Here the goal is a density of states near the Fermi level of 0.514 states/eV per atom for HfGa2Co2 (I4/mmm), to within 0.006 states/eV per atom, by adjusting the strain along [001] under uniaxial stress. I did the calculations with PBEsol in GPAW. I can only run the calculations at -1, 0, +1 and +2 %, so the answer has to come from one of those settings.

At -1 % the first calculation gives 0.500 states/eV per atom. A run at one limit of the range gave a value that is too low. The search can only move inward from there. Next comes +1 %, with a result of 0.575 states/eV per atom.

Because -1 % and +1 % enclose the target, I went to 0 %, which lies between them. The result is 0.532 states/eV per atom. So the search ends without a match. The neighbours -1 % and 0 % straddle 0.514 states/eV per atom, and neither is close enough. I would report -1 %, which gave 0.500 states/eV per atom, and note that a linear estimate places the target near -0.6 %.